For Co3RuSi4 (R3), we searched for the biaxial strain in the (0001) plane yielding a mean nearest-neighbour distance of 2.3173 Å within 0.0004 Å, with each run calculated at the PBE level in VASP 6.6.1. Runs can be carried out only at -1.5, -0.75, 0, +0.75 and +1.5 %, with no intermediate settings.

The first run, at 0 %, gives 2.3241 Å. With the current value too high, the choice of the next setting follows from the fact that stretching a crystal usually moves its atoms apart. Accordingly, -1.5 % is calculated next and yields 2.3175 Å. This value is within the tolerance, so the search ends after two runs.